**The pressure at which CsPbI3 (cubic perovskite) reaches a target minimum direct gap**

The aim here is to find the pressure that gives CsPbI3 (cubic perovskite) a minimum direct gap of 1.006 eV within 0.030 eV. All calculations were done with PBE in Quantum ESPRESSO 7.5. Only 0, 1, 2, 3 and 4 GPa can be used as settings.

The first run, at 0 GPa, gives 1.481 eV.

First run: an extreme setting, and the value is too high. There is nothing further out in that direction, so the search moves the other way. 1 GPa gives 1.305 eV.

Drawing a straight line through the two most recent results puts the target at roughly 2.7 GPa. The nearest setting I can use is 3 GPa. It gives 0.992 eV.

This falls within the tolerance, which ends the search after three runs.